Aim: among 14 films with (010) faces, find one with an electron affinity of 1.1 eV, within 0.1 eV. Candidates are calculated one by one with r2SCAN in VASP 6.6.1. Before these calculations, the crystal structures had been relaxed with PBEsol.

The table lists the band gap of each candidate, as known from earlier calculations.

| candidate | crystal structure | film | band gap (eV) |
|---|---|---|---|
| AlAgSeS(010) | Cc | 12.2 Å | 2.140 |
| AlGaIn3P5(010) | Imm2 | 6.0 Å | 0.522 |
| MgZn2Cd2Te5(010) | Imm2 | 6.7 Å | 1.815 |
| NaHO(010) | P2_1/m | 6.7 Å | 3.231 |
| ScAlN2(010) | Pmmn | 8.7 Å | 1.546 |
| Ga2HgSe2(010) | C2/m | 3.7 Å | 1.483 |
| In2SbAs(010) | Cm | 20.1 Å | 0.652 |
| GeSnN2(010) | Ima2 | 11.5 Å | 0.800 |
| Al4SbAs2P(010) | Cm | 10.2 Å | 0.934 |
| ZnGeN2(010) | P2_1/c | 12.7 Å | 1.806 |
| K3Se2Cl3O7(010) | – | 8 Å, Se at the surface | 2.704 |
| Ge5Te4S(010) | Cm | 8.2 Å | 0.777 |
| Ga3AsP2(010) | Imm2 | 17.5 Å | 1.137 |
| Al2SiGeO7(010) | Cm | 3.9 Å | 1.784 |

For films with (010) faces, earlier results suggest that the electron affinity is mostly smaller where the band gap is larger, so the choice follows the band gap.

The search starts with ZnGeN2(010), which gives 4.2 eV.

This is too high. The next candidate should have a larger band gap. NaHO(010), at 3.231 eV, gives 1.1 eV.

This crystal is the one the search was looking for.